# Adjusting pressure to set the lattice parameter a of MgVAsO6 (Cm)

Calculations with PBEsol in Quantum ESPRESSO were used to find the pressure at which the lattice parameter a of MgVAsO6 (Cm) came to 9.158 Å, to within 0.008 Å. Runs were available for 0, 1.5, 3 and 4.5 GPa, and only for these.

The run at 0 GPa came first and yielded 9.662 Å. 1.5 GPa was run next and gave 9.155 Å. It lay on the side indicated by physics, since pressure usually shortens the lattice parameters and the value so far had been too high.

This lay close enough to 9.158 Å, and the search was ended after two runs. Interpolation between the runs put exactly 9.158 Å at about 1.49 GPa.